At what biaxial strain in the (0001) plane does MnBi (NiAs type) reach a volume per atom of 21.9 Å³, to within 0.1 Å³? To find out, we run AM05 calculations in SIESTA at several settings. The set of settings that can be run is fixed to -1.2, 0, +1.2 and +2.4 %.

Our first setting is +2.4 %, which gives 22.6 Å³. We know that stretching a crystal usually gives it more volume. With the current value too high, the workflow steps to +1.2 % and obtains 22.2 Å³. The last two results, joined by a straight line, point to about +0.3 %. Running at the nearest available setting, 0 %, gives 21.9 Å³. That is close enough to 21.9 Å³, and the search ends after three runs.